# Setting the mean nearest-neighbour distance of Mo2B (I4/mcm) by adjusting the biaxial strain in the (001) plane

I want the biaxial strain in the (001) plane at which Mo2B (I4/mcm) has a mean nearest-neighbour distance of 2.349 Å, to within 0.001 Å. To find it, I run PBEsol calculations in GPAW. Only the following settings can be computed: -2, -1, 0, +1 and +2 %.

My first calculation is at 0 %, and the result is 2.362 Å. The result is too high. I know that stretching a crystal usually moves its atoms apart, so the next setting is -1 %. It gives 2.349 Å. This is within the tolerance, so the search ends here after two runs.